For Mg2SO (P4/mmm), a minimum direct gap of 4.69 eV is wanted, within 0.01 eV. The biaxial strain in the (001) plane that gives it is found from HSE06@PBE calculations in GPAW 26.7.0. A separate method, PBEsol, was used earlier to relax the structures. Available settings: -1, -0.5, 0, +0.5 and +1 %. No other settings can be run.

The first run is made at −0.5 %. It gives 4.65 eV.

The value is too low. Which way to go cannot be told from one run. A second run at +0.5 % gives 4.59 eV.

The last two runs are joined by a straight line. It meets the target at about −1.17 %. At −1 %, the nearest setting, 4.68 eV is found.

The target of 4.69 eV is therefore reached within the tolerance. The search stops here.

A summary of every run is given in the following table, in the order of calculation.

| strain (%) | minimum direct gap (eV) |
|---|---|
| −0.5 | 4.65 |
| 0.5 | 4.59 |
| −1 | 4.68 |